**Finding a crystal with a target mean nearest-neighbour distance among crystals of space group Pmmm**

To find a mean nearest-neighbour distance of 2.6412 Å, within 0.0200 Å, among 9 crystals of space group Pmmm, I ran PBE calculations in VASP for one candidate after another. The mean atomic mass is already known for all candidates:

| candidate | mean atomic mass (u) |
|---|---|
| AgIrRu2 | 125.56 |
| Al4NiCu2Pt | 61.10 |
| Cs2Pb2I3Cl3 | 116.73 |
| CaCuSO | 37.92 |
| TaNbSiGe | 93.64 |
| Mn2HgGe | 95.77 |
| Co3NiSi8 | 38.35 |
| HfSi2GeO8 | 36.27 |
| BaSrTiVO6 | 41.98 |

Earlier results for crystals of space group Pmmm show that those with a higher mean atomic mass mostly also have a larger mean nearest-neighbour distance, and this is used to guide the choice of candidates.

Starting with BaSrTiVO6, the result is 2.1248 Å. The value is too low. Moving to a higher mean atomic mass, the next candidate was Mn2HgGe, with 95.77 u, and it gave 2.6876 Å. A linear estimate from the last two results points to a mean atomic mass near 91.34 u. The closest remaining candidate is TaNbSiGe, at 93.64 u, which gives 2.6290 Å. This crystal is accordingly the one that was being looked for, and no further candidates need to be examined.